# Pressure as a control parameter for the lattice parameter c of Cs2O (R-3m)

For Cs2O (R-3m), the pressure is sought at which the lattice parameter c comes to 19.56 Å, with a tolerance of 0.07 Å. The runs are PBE+D3 calculations performed in CP2K 2026.2. Only the settings 0, 0.5, 1 and 1.5 GPa are accessible to the calculations.

A first calculation at 0 GPa gives 20.25 Å.

The current value is too high. It is known that pressure usually shortens the lattice parameters. The search therefore moves to 0.5 GPa, which yields 19.56 Å.

This value meets the target of 19.56 Å within the tolerance, and no further run is needed.